## Target minimum optical phonon frequency of HfGeO4 (Cmmm): determination of the required biaxial strain in the (001) plane

At which biaxial strain in the (001) plane does the minimum optical phonon frequency of HfGeO4 (Cmmm) come to 117.0 cm⁻¹, within 5.0 cm⁻¹? This is answered by LDA calculations carried out in VASP 6.6.1. Calculations can be carried out only at -1.5, 0, +1.5 and +3 %.

A first run is made at 0 %, giving 128.4 cm⁻¹. Since the result is too high and one run does not show the direction, +1.5 % is tried next. The result is 145.3 cm⁻¹. A straight line through the last two runs reaches the target at about -1.0 %. The nearest available setting is -1.5 %, which gives 101.5 cm⁻¹. No setting meets the target. The target of 117.0 cm⁻¹ lies between the results for the neighbouring settings -1.5 % and 0 %, but neither result is within the tolerance. The closest is 0 %, with 128.4 cm⁻¹. A straight-line interpolation between the two reaches the target at about -0.6 %.